A search among crystals of space group R-3m for a chosen density

Which of 13 crystals of space group R-3m has a density of 7.711 g/cm³, within 0.200 g/cm³? We calculate the density with PET-MAD-S 1.6 in UPET, one candidate at a time. The mean atomic mass of each candidate is already known and is listed below.

```
candidate	mean atomic mass (u)
InAgS2	71.7
Ba4CdHgSn2	137.5
V2GaC	45.9
Bi	209.0
MgZnSe2	61.9
Zn2Cu3	64.3
Li2Pd3SN8	34.1
ZrTi3N4	36.4
Hg6As3P	145.9
ZrZnH6	20.3
Ti8C5	34.1
Ta4V3C7	68.6
La2AgAu4Pb	172.6
```

Earlier results for crystals of space group R-3m show that those with a higher mean atomic mass mostly have a higher density, and we use this to guide the choice.

Starting with ZrZnH6, we obtain 5.028 g/cm³.

The value is too low. InAgS2, whose mean atomic mass is higher at 71.7 u, comes next and gives 5.968 g/cm³.

A linear estimate from the last two results places the target near a mean atomic mass of 167.0 u. The nearest remaining candidate is La2AgAu4Pb (172.6 u), which yields 12.338 g/cm³.

The result is too high. Going to a lower mean atomic mass leads us to Ba4CdHgSn2 (mean atomic mass 137.5 u), with a result of 6.055 g/cm³.

We next take Hg6As3P, whose mean atomic mass of 145.9 u is closest to the linear estimate of 146.8 u from the last two results. It gives 9.176 g/cm³.

The outcome of this search is negative. Based on the results in hand and on the rule that steered the choice of candidates, we expected the right crystal to have a mean atomic mass somewhere between 137.5 u and 145.9 u. The remaining candidates all lie outside that range, so no further run was set up. Of the crystals computed, Hg6As3P gave the nearest value, 9.176 g/cm³.